Runs with WC in SIESTA 5.4.2 are used to locate the thickness of a film with (010) faces at which the density of states near the Fermi level of Nb2AsP (Imm2) equals 0.55 states/eV per atom, within 0.03 states/eV per atom. Before these calculations, each structure was relaxed with r2SCAN. Settings that can be run are limited to 5.1, 8.5, 11.9 and 15.3 Å.

Starting at 15.3 Å, the result is 0.44 states/eV per atom. The starting setting was the end of the available range, and its value was too low. The search can move in one direction only. Next: 8.5 Å, giving 0.73 states/eV per atom. Bracket 8.5 Å to 15.3 Å. Intermediate run at 11.9 Å: 0.54 states/eV per atom. The target was 0.55 states/eV per atom, and this result is within tolerance. Done.